The shortest interatomic distance of LaMnO3 (C2/c) was calculated with the unnamed code at the PBEsol level for several values of the pressure, until a value of 1.932 Å was reached within 0.002 Å. No runs are possible at settings other than 0, 0.3, 0.7, 1.5, 5 and 7.5 GPa.

At 0 GPa, a value of 1.957 Å was obtained. The value obtained so far was too high. Since pressure usually brings the atoms closer together, the search moved to 1.5 GPa, which gave 1.950 Å. From a straight line through the two most recent points, the target is expected at about 5.36 GPa. The run at 5 GPa, the nearest available setting, yielded 1.932 Å. With this value, the target is reproduced within the tolerance, and the search was terminated.

All runs described above are listed in the following table in the order in which they were performed.

| pressure (GPa) | shortest distance (Å) |
|---|---|
| 0 | 1.957 |
| 1.5 | 1.950 |
| 5 | 1.932 |